We look for the biaxial strain in the (111) plane that brings the minimum optical phonon frequency of ZrPdSn (half-Heusler) to 163.7 cm⁻¹ (tolerance 0.7 cm⁻¹), calculating with MACE-MPA-0 in MACE 0.3.16. Calculations can be done at -1.5, -0.75, 0, +0.75 and +1.5 % and at no other setting.

The first run, at −1.5 %, gives 170.5 cm⁻¹.

We started at the end of the range, and the result came out too high. That leaves settings on one side only. Next is −0.75 %, which gives 167.8 cm⁻¹.

Closer, but not there yet. We continue to +0.75 % and get 161.7 cm⁻¹.

Drawing a straight line through the last two results gives roughly +0.26 %. The nearest setting we can use is 0 %, and it gives 165.0 cm⁻¹.

This search comes up empty. The results for 0 % and +0.75 %, which are next to each other, bracket 163.7 cm⁻¹, but neither is within the tolerance. 0 % gets closest, at 165.0 cm⁻¹. A straight line between them crosses the target at roughly +0.30 %.